### Crystals that contain selenium with a target effective hole mass: a computational search

The aim is to find, among 14 crystals that contain selenium, a crystal whose effective hole mass equals 0.168 mₑ to within 0.020 mₑ. Candidates are evaluated successively by PBE calculations with the unnamed plane-wave code.

The band gap of each candidate, known from earlier calculations, is listed below.

```
candidate           band gap (eV)
Mg5SeS4 (R3m)                 2.7
ZnCdSeS (Pmm2)                0.9
Li3PSe2S2 (Fmm2)              1.8
Cd2Pb3Te3Se2 (Cm)             1.1
Zn5HgSe2S4 (Cm)               0.8
Mg3ZnSe4 (P-43m)              2.1
Zn3HgTe2SeS (Cm)              0.3
ZnPb3Se3S (R3m)               1.0
Zn5SeS4 (R3m)                 1.5
Ge3PbTeSe3 (Cm)               0.3
Mg6TeSe5 (P3m1)               1.6
Zn3CdTe2Se2 (Fmm2)            0.7
Cd6Te3Se2S (Cm)               0.4
Zn2Cd3Se2S3 (Cm)              0.9
```

As earlier results for crystals that contain selenium show, candidates whose band gap is larger usually have an effective hole mass that is larger as well. The search is steered by this trend. We begin with Zn5SeS4, for which the effective hole mass comes out as 0.390 mₑ. The value lies above the target. The next candidate, ZnPb3Se3S, has a smaller band gap of 1.0 eV and gives 0.587 mₑ. For ZnPb3Se3S, the value departed from the target against expectation, so the band gap alone does not determine the outcome. The search proceeds nonetheless. With the result too high, Zn3HgTe2SeS is selected for its smaller band gap (0.3 eV). Its calculated value is 0.108 mₑ. The linear estimate based on the preceding two results gives a band gap of roughly 0.4 eV. We therefore calculate Cd6Te3Se2S (0.4 eV), the closest remaining candidate, and obtain 0.157 mₑ. This crystal is therefore the one sought, and the search ends after four runs.